The strain along [001] under uniaxial stress at which the density of AlRu (CsCl type) reaches 8.109 g/cm³, within 0.007 g/cm³, is sought here by calculations with PBEsol in VASP. The settings considered here are restricted to -4.5, -3, -1.5 and 0 %.

At 0 %, a value of 8.066 g/cm³ is obtained. It is known that stretching a crystal usually lowers its density. With the current value too low, the calculation was therefore repeated at -3 %, which yielded 8.153 g/cm³. From a straight line through the two most recent results, the target is expected at about -1.5 %. The run is made at -1.5 %, the nearest available setting, and gives 8.110 g/cm³. With this value, the target of 8.109 g/cm³ is met within the tolerance, so the search was ended after three runs.